Target: maximum zone-centre phonon frequency without LO shift of P3N5 (Imm2) equal to 1229 cm⁻¹, within 1 cm⁻¹. The pressure needed is found from r2SCAN calculations in VASP. Runs are possible only at the following settings: 0, 4, 8 and 16 GPa.

The first run is made at 0 GPa. Result: 1202 cm⁻¹. The first run was made at an end of the available range and gave a value that was too low, so only settings on one side remain. 4 GPa was run next and gave 1204 cm⁻¹. Right direction, too short a step. A run further on, at 8 GPa, gives 1207 cm⁻¹. The last step went the right way but not far enough, so 16 GPa is tried next. It gives 1229 cm⁻¹. This meets the target of 1229 cm⁻¹ within the tolerance. No further runs were made.

The runs are summarised in the following table, in order of execution.

| pressure (GPa) | max. phonon at Γ, no LO shift (cm⁻¹) |
|---|---|
| 0 | 1202 |
| 4 | 1204 |
| 8 | 1207 |
| 16 | 1229 |